To find a crystal with a Debye temperature of 567 K, within 20 K, among 15 crystals that contain tin, the candidates are calculated successively with HSE06 in the unnamed code.

For each candidate, the mean atomic mass is already available and is listed below.

| candidate | structure | mean atomic mass (u) |
|---|---|---|
| Zn2Sn | antifluorite | 83.16 |
| InNiSn | half-Heusler | 97.41 |
| NiAu2Sn | P4/mmm | 142.84 |
| CoSn | P6/mmm | 88.82 |
| NiPd2Sn | P4/mmm | 97.56 |
| InAuSn | half-Heusler | 143.50 |
| SiGe4SnN8 | Pm | 39.24 |
| IrSn | P6/mmm | 155.47 |
| VSnO4 | Cmmm | 38.94 |
| RuSn2 | I4/mcm | 112.83 |
| NiPt2Sn | P4/mmm | 141.89 |
| ZrSn2 | Cmcm | 109.55 |
| ZnCdSn2O6 | R3 | 51.12 |
| NiCuPdSn | Pmmm | 86.84 |
| Zn2SiSnO6 | R3 | 37.35 |

The choice is guided by a trend in earlier results for crystals that contain tin: those with a higher mean atomic mass mostly show a lower Debye temperature.

1. The search begins with InNiSn, whose Debye temperature is calculated to be 286 K.
2. To raise the result, the search moves to a lower mean atomic mass, selecting Zn2SiSnO6 (37.35 u). The value obtained is 653 K.
3. The last two results, joined by a straight line, point to a mean atomic mass of about 51.42 u. This is best matched among the remaining candidates by ZnCdSn2O6 (51.12 u), for which the value is 496 K.
4. On a linear estimate, the target should be met at a mean atomic mass near 44.89 u. SiGe4SnN8, with a mean atomic mass of 39.24 u, is the nearest of the remaining crystals and gives 557 K.

With this value, the crystal meets the target of 567 K and the search is complete after four runs.